# Finding the pressure at which CaO (rock salt) reaches a target mean nearest-neighbour distance

At which pressure does the mean nearest-neighbour distance of CaO (rock salt) reach 2.3177 Å, within 0.0050 Å? We answer this with PBE+D3 calculations in SIESTA. The choice is limited to 0, 5, 10, 15 and 20 GPa. A run at a setting in between is not possible.

We start at 20 GPa. The result is 2.2975 Å. The last run gives a value that is too low. The next setting follows from the fact that pressure usually brings the atoms closer together. It is 10 GPa, and it gives 2.3429 Å.

We draw a straight line through the last two results. It meets the target near 15.6 GPa. We run at 15 GPa, the closest setting, and get 2.3184 Å. The value matches 2.3177 Å within the tolerance, and no further run is needed.

The table below lists all runs in the order they were made.

| pressure (GPa) | mean nearest-neighbour distance (Å) |
|---|---|
| 20 | 2.2975 |
| 10 | 2.3429 |
| 15 | 2.3184 |